Calculations with r2SCAN, run in VASP, are used to find the biaxial strain in the (010) plane that brings the mean nearest-neighbour distance of TiSi (Cmmm) to 2.619 Å, allowing 0.004 Å either way. Any answer has to come from a short list, since runs are available at -1.6, -0.8, 0, +0.8 and +1.6 % and nowhere in between.

The first run, at 0 %, gives 2.640 Å. At this point the value is too high. It is well established that stretching a crystal usually moves its atoms apart, so -1.6 % is the sensible next step. It gives 2.598 Å. The linear estimate from the two latest runs is about -0.80 %. Running at -0.8 %, the nearest possible setting, gives 2.619 Å. The result is within the tolerance, so the search finishes after three runs.

For reference, all the runs are gathered in the table that follows, in the order they were made.

| strain (%) | mean nearest-neighbour distance (Å) |
|---|---|
| 0 | 2.640 |
| -1.6 | 2.598 |
| -0.8 | 2.619 |